**Screening crystals that contain gallium for a chosen maximum zone-centre phonon frequency without LO shift**

This section searches 15 crystals that contain gallium for a maximum zone-centre phonon frequency without LO shift of 653.1 cm⁻¹, within 10.0 cm⁻¹. Each candidate is calculated in turn with PET-OMAD-S in UPET. Each candidate appears below with its known mean atomic mass.

| candidate | structure | mean atomic mass (u) |
|---|---|---|
| Ga2In5P7 | R3m | 66.45 |
| Sc3GaSi | Pm-3m | 46.54 |
| AlGa2Sb2P | P3m1 | 73.49 |
| GaIn2AsP2 | I-4m2 | 72.71 |
| GaAgO2 | P6_3/mmc | 52.40 |
| Ga7BP8 | Pm | 46.67 |
| MgGa2P2 | P6_3/mmc | 45.14 |
| GaSbAsP | R3m | 74.34 |
| Sc7GaN8 | Cmmm | 31.03 |
| GaSb2AsP2 | I-4m2 | 75.02 |
| Ga3AsP2 | P3m1 | 57.67 |
| AlGaAsN | P-6m2 | 46.41 |
| Ga3InSb4 | P-4m2 | 101.38 |
| Ga5AsP4 | I-4m2 | 54.74 |
| Ga3In2Sb3N8 | Pm | 57.26 |

The choice of candidates is guided by earlier results. For crystals that contain gallium, those with a higher mean atomic mass mostly have a lower maximum zone-centre phonon frequency without LO shift. The first run is for Ga2In5P7. It gives 352.8 cm⁻¹. Too low a value calls for a lower mean atomic mass. The next candidate is MgGa2P2, at 45.14 u. The result is 306.7 cm⁻¹. For MgGa2P2, the value went the wrong way. The mean atomic mass alone does not decide the outcome. The search continues. Because the result is too low, Sc7GaN8 is calculated next. Its mean atomic mass of 31.03 u is lower, and it yields 654.4 cm⁻¹. This value is close enough to the target. No further crystal is checked.